# Locating a target band gap within crystals that contain gallium

Using GPAW and PBEsol+D3(BJ), the band gap is calculated for candidates from a set of 13 crystals that contain gallium, one at a time, until a value within 0.100 eV of 2.412 eV is found. Prior to these calculations, all structures were relaxed with PBEsol. For guidance, the previously known mean atomic mass of each candidate is listed.

| candidate | structure | mean atomic mass (u) |
|---|---|---|
| Al2Ga2As3P | Cm | 56.14 |
| AlGaAsP | Pmc2_1 | 50.65 |
| LiGaHg2Te4 | I-4 | 123.53 |
| MgAl2Ga2CdO8 | Imm2 | 32.72 |
| GaInO3 | R32 | 46.51 |
| Al2GaSb2As | P3m1 | 73.69 |
| AlGaSbAs | R3m | 73.35 |
| GaAgO2 | P6_3/mmc | 52.40 |
| AlGa2N3 | P3m1 | 34.74 |
| Ga2InBi2P | I-4m2 | 117.20 |
| Ga2In4Sb2AsP3 | Cm | 84.17 |
| GaIn4As5 | Cm | 90.36 |
| Al3Ga5N8 | P3m1 | 33.85 |

Selection rule, valid for crystals that contain gallium: a higher mean atomic mass mostly indicates a smaller band gap, according to earlier results.

Starting with Al2Ga2As3P, the calculation yields a band gap of 1.036 eV.

To raise the result, MgAl2Ga2CdO8 is chosen, whose mean atomic mass is lower (32.72 u). Its value is 2.730 eV.

Linear estimate: target at mean atomic mass ≈ 37.12 u. Nearest remaining candidate: AlGa2N3, mean atomic mass 34.74 u. Result: 2.405 eV.

The value lies within the tolerance around the target of 2.412 eV, so this crystal is the one sought.